### Picking a crystal by its effective hole mass among crystals that contain cadmium

Here's the question. We have 8 crystals that contain cadmium. Which one has an effective hole mass of 1.24 mₑ, within 0.04 mₑ? We calculate the effective hole mass with vdW-DF-C09 in SIESTA, one candidate at a time. The geometries here were relaxed with PBEsol first. These calculations used them as they were.

Each candidate has a known band gap from earlier calculations. They are listed below.

| candidate | band gap (eV) |
|---|---|
| Ta2ZnCd3N6 (C2/m) | 0.9 |
| Ta2Zn3CdN6 (C2) | 1.5 |
| CdPbSb4O12 (P-31m) | 1.8 |
| Cd6Te2Se3S (Cm) | 0.6 |
| ZnCdSe2 (P6_3mc) | 0.8 |
| Zn2CdHgTe4 (R3m) | 0.4 |
| Cd6TeSe3S2 (Cm) | 0.7 |
| MgCdGe2O4 (R3m) | 0.4 |

Earlier results on crystals that contain cadmium tell us something. Band gaps and effective hole masses mostly rise together there. A larger band gap points to a larger effective hole mass. That guides the search.

For ZnCdSe2, the effective hole mass is 0.22 mₑ. That's our starting point. Below target. Next is CdPbSb4O12, whose band gap is larger, at 1.8 eV. We get 1.39 mₑ. That's above the target. We go for a smaller band gap: Ta2Zn3CdN6, with 1.5 eV. Result: 1.25 mₑ. This crystal fits. The search ends here.